At which biaxial strain in the (0001) plane does the density of ZrHfMoN3 (P3m1) reach 10.058 g/cm³, to within 0.030 g/cm³? We answer this with MACE-MPA-0 calculations in MACE. The set of possible settings is limited to -2.4, -1.2, 0, +1.2 and +2.4 %.

At +1.2 %, the first result is 9.765 g/cm³. The current result is too low. We know that stretching a crystal usually lowers its density, so we move to -1.2 %, and the value there is 10.047 g/cm³. This result is close enough to 10.058 g/cm³, so we stop here.